This search covers 11 crystals of two elements. It seeks a maximum zone-centre phonon frequency without LO shift of 520.0 cm⁻¹ (tolerance 40.0 cm⁻¹) and calculates it with PET-OMat-S in UPET for one candidate at a time. The table lists the mean nearest-neighbour distance of every candidate, taken from earlier calculations.

| candidate | structure | mean nearest-neighbour distance (Å) |
|---|---|---|
| InAg | P4/mmm | 3.073 |
| Si13Ge | R3m | 2.368 |
| ZrHf | WC type | 3.160 |
| W3Mo4 | R-3m | 2.706 |
| Sr3Ca | Cu3Au type | 4.175 |
| NiN | zinc blende | 1.869 |
| CuAg | CsCl type | 2.679 |
| MoN2 | P6_3/mmc | 1.623 |
| SiC2 | P3m1 | 1.724 |
| Ge3C5 | P-43m | 1.779 |
| FeW3 | R-3m | 2.696 |

Among crystals of two elements, a larger mean nearest-neighbour distance has mostly gone with a lower maximum zone-centre phonon frequency without LO shift in earlier results, and the choice follows this.

First: Ge3C5, with a maximum zone-centre phonon frequency without LO shift of 839.3 cm⁻¹.

Above the target. A larger mean nearest-neighbour distance is tried with Si13Ge (2.368 Å), which gives 502.4 cm⁻¹.

With this result the search is complete: this crystal meets 520.0 cm⁻¹.